## The mean nearest-neighbour distance of GdScO3 (Pnma) as a function of biaxial strain in the (001) plane

We seek the biaxial strain in the (001) plane for which the calculated mean nearest-neighbour distance of GdScO3 (Pnma) equals 2.149 Å within 0.001 Å. All runs use rigid-ion Morse in LAMMPS 22 Jul 2025. Only the settings 0, +1, +2 and +3 % can be computed.

We begin at 0 %, which yields 2.144 Å.

So far the value is too low. It is known that stretching a crystal usually moves its atoms apart. The search therefore moves to +1 %, with the result 2.149 Å.

The target is reached within the tolerance after two runs, and the search ends here.